Screening crystals that contain chromium for a target net spin moment per atom

Target: a net spin moment per atom of 0.87 μB, within 0.04 μB, among 13 crystals that contain chromium. Each candidate is calculated in turn using PBE in GPAW 26.7.0. The table sets out the mean nearest-neighbour distance of every candidate, as known from earlier calculations.

```
candidate   structure  mean nearest-neighbour distance (Å)
Ti3CrFe4S8      P-3m1                                 2.43
CrFeCN           P3m1                                 1.91
MgCr2Se4       spinel                                 2.56
MnCrP2          P-3m1                                 2.32
Cr2CdS4        spinel                                 2.44
HfNbCrN3         I4mm                                 2.08
Cr2FeSe2S2       C2/m                                 2.44
HfTa2CrN4        P3m1                                 1.98
TiTa2CrN4        P3m1                                 1.95
ZnCrInFe         P4mm                                 2.66
MnCr2S4        spinel                                 2.39
CrAu4            I4/m                                 2.89
TiCrO3            R32                                 1.99
```

In crystals that contain chromium, as earlier results show, a larger net spin moment per atom mostly accompanies a larger mean nearest-neighbour distance. The search uses this as a guide.

1. First comes MnCrP2. Its net spin moment per atom is 0.34 μB.
2. Below target. Next is ZnCrInFe, whose mean nearest-neighbour distance is larger, at 2.66 Å. It returns 1.31 μB.
3. By a linear estimate, the target corresponds to a mean nearest-neighbour distance of about 2.51 Å. Of the remaining candidates, MgCr2Se4 is closest at 2.56 Å. Its result is 0.86 μB.

The result is close enough to the target, and the search among crystals stops here.